**Selection of a crystal by formation energy among crystals of space group Cc**

Among 12 crystals of space group Cc, one with a formation energy of -0.59 eV/atom (tolerance 0.06 eV/atom) is sought. Each candidate is calculated in turn at the LDA level in CP2K 2026.2.

Values of mean nearest-neighbour distance for each candidate, from earlier calculations, are listed below.

| candidate | mean nearest-neighbour distance (Å) |
|---|---|
| Al3AsP2 | 2.364 |
| ZnSnSbP | 2.448 |
| BiSbSe3 | 2.704 |
| Na4GeO3 | 2.038 |
| Si5GeP8 | 2.232 |
| Ca2MgN2 | 2.196 |
| Si5GeN8 | 1.726 |
| Na4SnO3 | 2.137 |
| AlIn2P3 | 2.403 |
| Si3GeSn2N8 | 1.768 |
| Al3GaP4 | 2.347 |
| Na4PbO3 | 2.178 |

Among crystals of space group Cc, a larger mean nearest-neighbour distance has mostly been found together with a higher formation energy in earlier results. This trend is used to select candidates.

The first candidate is Ca2MgN2. Its formation energy comes out as -0.96 eV/atom. Below target. Next is Al3AsP2, with a larger mean nearest-neighbour distance (2.364 Å). Result: -0.59 eV/atom. This is the required crystal. The search is complete after two runs.